The search concerns 10 crystals that contain nickel, of which one with a volume per atom of 13.1 Å³ (within 0.3 Å³) is wanted. Each volume per atom is calculated separately with HISS in the unnamed plane-wave code.

The table below gives the mean atomic mass, which is known beforehand for each candidate.

| candidate | structure | mean atomic mass (u) |
|---|---|---|
| InNi4Sn2Sb | I4/mmm | 88.6 |
| NiSe | rock salt | 68.8 |
| Ni3Ge | Cu3Au type | 62.2 |
| Ti4NiPt3Ge4 | P-43m | 93.8 |
| Ni2Ir7 | P-31m | 162.5 |
| CoNiO2 | R-3m | 37.4 |
| Ti5Ni3 | P4/mmm | 51.9 |
| Al2Ni | P2_1/m | 37.6 |
| Ni4CuSn2Sb | I4/mmm | 82.2 |
| Ni4Sn2BiSb | I4/mmm | 100.4 |

Among crystals that contain nickel, a larger volume per atom is mostly seen where the mean atomic mass is higher, according to earlier results. This guides the selection.

As the first candidate, Ni4CuSn2Sb is calculated, and its volume per atom comes out as 16.3 Å³.

As the value is too high, Al2Ni is calculated next, its mean atomic mass being lower at 37.6 u. The result is 13.2 Å³.

This crystal is therefore the one sought, and the search is ended.